## Target mean nearest-neighbour distance of Ta5NbN6 (R3) reached through the pressure

At which pressure does the mean nearest-neighbour distance of Ta5NbN6 (R3) come to 1.9828 Å, within 0.0010 Å? This is determined with PBE in SIESTA. Calculations are available for 0, 3, 6, 9 and 12 GPa only.

The first calculation, at 12 GPa, results in 1.9597 Å.
The result is too low, and pressure usually brings the atoms closer together. The next setting is therefore 9 GPa, for which 1.9653 Å is obtained.
Linear estimation from the last two results gives about -0.4 GPa. At 0 GPa, the nearest setting available, 1.9831 Å is obtained.
The target of 1.9828 Å is met within the tolerance, and the search is stopped.